Here the task is to tune the strain along [0001] under uniaxial stress until the mean nearest-neighbour distance of InGaZnO4 (R3m) is 1.960 Å, within 0.001 Å. The runs are done with LDA in the unnamed code. You can only run the calculation at the following settings: -4.5, -3, -1.5 and 0 %.

Starting at −3 %, we obtain 1.947 Å. We move to 0 %, since the value so far is too low and stretching a crystal usually moves its atoms apart. This run gives 1.960 Å. This is within the tolerance, so the search ends here.